### Search for a target volume per atom among crystals that contain thallium

To identify which of 13 crystals that contain thallium has a volume per atom of 12.50 Å³ within 0.20 Å³, we compute the volume per atom of individual candidates sequentially with PBE+U in VASP 6.6.1.

The candidates and their known mean atomic mass are listed as follows.

```
candidate,structure,mean atomic mass (u)
VCr3Tl2O8,R-3m,53
TlFe3O4,I4/m,54
VTlAgO4,Pnma,61
V3TlO7,P2_1/m,43
CaVTlO4,P2_12_12_1,51
MnTl4O4,P-1,104
CrTlSe2O8,C2/m,45
VTlGe2O6,C2/c,50
TlNiPO4,C2/c,51
Mn2TlMo4O17,P-3m1,40
V2Tl3BiO8,P-3m1,75
TlFeSn2O6,P4mm,59
Tl3NiF6,Fm-3m,79
```

As earlier results for crystals that contain thallium show, candidates whose mean atomic mass is higher usually have a volume per atom that is larger as well. The search is steered by this trend.

We begin with CaVTlO4, for which the volume per atom comes out as 16.35 Å³. This result is too high, so a crystal with a lower mean atomic mass is chosen next: V3TlO7, with a mean atomic mass of 43 u. It gives 12.60 Å³. This crystal is therefore the one sought, and the search ends after two runs.